I want to find which of 11 crystals that contain oxygen has an effective electron mass of 0.214 mₑ, within 0.030 mₑ. I calculate the effective electron mass one candidate at a time with PBE in PySCF 2.15.1. Earlier calculations give the following minimum direct gap for the candidates:

\begin{tabular}{lrr}
\hline
candidate & structure & minimum direct gap (eV) \\
\hline
CaMoGeO6 & P312 & 2.1 \\
HfSi2GeO8 & I-4m2 & 1.2 \\
YGaO3 & P6\_3/mmc & 2.8 \\
YScO3 & P3m1 & 3.9 \\
BaMoGeO6 & P312 & 1.6 \\
ZrHfO4 & P-4m2 & 4.4 \\
HfGeO4 & P-4m2 & 1.0 \\
BaSrTeO & P4/mmm & 1.3 \\
ScBiO3 & P3m1 & 1.2 \\
ScInO3 & P3m1 & 2.0 \\
AlGaIn2O6 & P-6m2 & 1.9 \\
\hline
\end{tabular}

For crystals that contain oxygen, earlier results suggest that the effective electron mass is mostly larger when the minimum direct gap is larger. I pick the next candidate with this in mind.

The first candidate is CaMoGeO6, and its effective electron mass comes out as 0.762 mₑ. The result is too high. Next is HfGeO4, whose minimum direct gap is smaller at 1.0 eV, and it gives 0.236 mₑ. This is the crystal I was looking for.